Let us ask at what strain along [001] under uniaxial stress the band gap of Si3Ge (Cmcm) equals 0.284 eV, allowing a tolerance of 0.020 eV. The answer comes from calculations with r2SCAN, made in GPAW 26.7.0. We are restricted to the settings 0, +1.5, +3 and +4.5 %, since these are the only ones for which calculations can be run.

Starting at 0 %, we find 0.684 eV.

A value that is too high at the very edge of the range leaves only one side to search. Of the settings on that side, +3 % comes next. It gives 0.458 eV.

By a linear estimate from the two latest runs the target lies at about +5.3 %, so the next run is made at +4.5 %, the nearest setting available. It gives 0.289 eV.

The target of 0.284 eV is thus met within the tolerance, and the search ends.